**A search of crystals that contain gallium for a specified band gap**

Among 15 crystals that contain gallium, we look for a band gap of 1.86 eV, within 0.10 eV, by computing one candidate at a time with MS2 in GPAW. Before computing these values, we optimize the structures with PBEsol.

All candidates come with a known mean atomic mass, given in the following table.

| candidate | mean atomic mass (u) |
|---|---|
| Hf3ZnGa3Co2 (P-6) | 103.10 |
| AlGa2InSb4 (P3m1) | 96.04 |
| Ga4SbAs2P (Cm) | 72.68 |
| GaAlP2 (P3m1) | 39.66 |
| GaPt2Re (Heusler) | 161.52 |
| GaIn3As2P2 (Cm) | 78.25 |
| GaP (zinc blende) | 50.35 |
| Al5Ga3N8 (Cm) | 28.51 |
| Ga2CuO4 (spinel) | 38.14 |
| NbGa3 (I4/mmm) | 75.52 |
| Ga2O3 (C2/m) | 37.49 |
| TaVBe2Ga2 (P-6m2) | 64.89 |
| AlGa3O6 (Cm) | 33.21 |
| LuAlGa2O6 (Cm) | 43.74 |
| GaSb (zinc blende) | 95.74 |

The choice of candidates follows a trend seen in earlier results for crystals that contain gallium. In these, a higher mean atomic mass usually comes with a smaller band gap.

The search begins with GaPt2Re, which yields 0.00 eV.

This is too low, so we turn to a crystal with a lower mean atomic mass: Hf3ZnGa3Co2, with a mean atomic mass of 103.10 u, gives 0.00 eV.

A lower mean atomic mass should raise the result, so we calculate GaP, with 50.35 u, and find 1.88 eV.

This crystal fulfils the criterion, which concludes the search.